The aim is to find the thickness of a film with (110) faces for which Ge2N2O (Cmc2_1) has a mean nearest-neighbour distance of 1.760 Å, with a tolerance of 0.001 Å. Each run is a calculation with PBEsol in Quantum ESPRESSO. Results can be looked up for the settings 4.9, 9.8, 14.8 and 19.7 Å, but not for any intermediate setting.

We start at 9.8 Å, which gives 1.777 Å.

That is too high, and one run alone does not show which way to go, so a second run is made at 4.9 Å. It gives 1.760 Å.

With this result the target of 1.760 Å is met, and the search ends.